Searching among crystals of space group C2/m for a crystal with a chosen formation energy

The aim is to find which of 14 crystals of space group C2/m has a formation energy of -2.44 eV/atom, within 0.10 eV/atom, calculating one candidate at a time with PBE in SIESTA 5.4.2.

Each candidate's volume per atom, taken from earlier calculations, appears in the following table.

| candidate | volume per atom (Å³) |
|---|---|
| Mg3ZnO4 | 9.88 |
| Zr2Ta2ReW | 19.27 |
| Na6LiAuS4 | 23.56 |
| ScAlN2 | 10.13 |
| Y4HfTi2SnO14 | 12.65 |
| Al2P3 | 19.75 |
| InCdS2Br | 25.11 |
| Cu5AuSn6 | 20.15 |
| Ca6MgAu | 34.00 |
| AlCo2CuO4 | 10.30 |
| Ca6AlAu | 32.95 |
| Li5NbO5 | 9.98 |
| Na2CO3 | 11.98 |
| ZrTiCo4Si4 | 13.31 |

In earlier results for crystals of space group C2/m, volume per atom and formation energy mostly rise together: a larger volume per atom goes with a higher formation energy. This guides the choice.

1. The search begins with AlCo2CuO4, which gives -1.01 eV/atom.
2. Too high. Next is Mg3ZnO4, whose volume per atom of 9.88 Å³ is smaller, with a result of -2.44 eV/atom.

That matches -2.44 eV/atom closely enough, so the search stops after two runs.